**Finding the thickness of a film with (11-20) faces at which Be2CdHgS4 (P3m1) reaches a target minimum direct gap**

The question: at which thickness of a film with (11-20) faces does the minimum direct gap of Be2CdHgS4 (P3m1) reach 1.769 eV, within 0.050 eV? We answer it with PBE+D3(BJ) calculations in SIESTA. These calculations start from structures relaxed with PBEsol. The setting is limited to a fixed set. It can take 3.7, 5.6, 7.5 and 9.3 Å, and nothing in between.

First run: 3.7 Å. Result: 2.715 eV. The first run used the setting at one end of the range, and its value came out too high. Only settings on one side remain, so 5.6 Å is next. It gives 2.297 eV.

The value moved the right way. It is still short of the target. At 7.5 Å, further on, it is 2.057 eV. The direction is right, so we keep going. At 9.3 Å, the result is 1.800 eV. This meets the target of 1.769 eV. The search took four runs.